This section records a search for the share of In replaced by Sc at which the longitudinal speed of sound of In2O3 (R-3c) equals 6.196 km/s to within 0.100 km/s. All runs used PBE in the unnamed plane-wave code. Calculations are possible at 0, 25, 50, 75 and 100 % only, and at no other setting.

The first run, at 75 %, gives 7.532 km/s.

Too high, but from one run alone I could not tell which way to move. A second run at 25 % gives 6.203 km/s. With this result the search is finished, after two runs in total.